Target: a formation energy of -0.71 eV/atom, with a tolerance of 0.10 eV/atom, from a pool of 12 crystals that contain calcium. We calculate candidates one by one with vdW-DF-C09 in SIESTA.

The table shows the mean nearest-neighbour distance of every candidate, taken from earlier calculations.

```json
[
  {"candidate": "SrCaZnWO6 (Pc)", "mean nearest-neighbour distance (Å)": 2.038},
  {"candidate": "CaHfSnPbO6 (F-43m)", "mean nearest-neighbour distance (Å)": 2.213},
  {"candidate": "CaGe4S5 (I4/mmm)", "mean nearest-neighbour distance (Å)": 2.692},
  {"candidate": "CaTiSnPbO6 (F-43m)", "mean nearest-neighbour distance (Å)": 2.127},
  {"candidate": "CaSn3Se4 (Pm-3m)", "mean nearest-neighbour distance (Å)": 3.004},
  {"candidate": "CaSi2 (CdI2 type)", "mean nearest-neighbour distance (Å)": 2.607},
  {"candidate": "CaGa2P2 (P6_3/mmc)", "mean nearest-neighbour distance (Å)": 2.529},
  {"candidate": "Ca2TiSnO6 (P4/mmm)", "mean nearest-neighbour distance (Å)": 2.111},
  {"candidate": "CaSi2 (fluorite)", "mean nearest-neighbour distance (Å)": 2.846},
  {"candidate": "Ca3SiO (Pm-3m)", "mean nearest-neighbour distance (Å)": 2.524},
  {"candidate": "Ca2SO (P4/mmm)", "mean nearest-neighbour distance (Å)": 2.644},
  {"candidate": "CaZrSnPbO6 (F-43m)", "mean nearest-neighbour distance (Å)": 2.221}
]
```

In earlier results for crystals that contain calcium, the formation energy was mostly higher where the mean nearest-neighbour distance was larger. This tells us which candidate to try next.

The first candidate is CaSi2 (CdI2 type), and its formation energy comes out as -0.46 eV/atom. That is too high, so the next pick has a smaller mean nearest-neighbour distance: CaGa2P2, at 2.529 Å. It gives -0.72 eV/atom. So this crystal is the one we were looking for.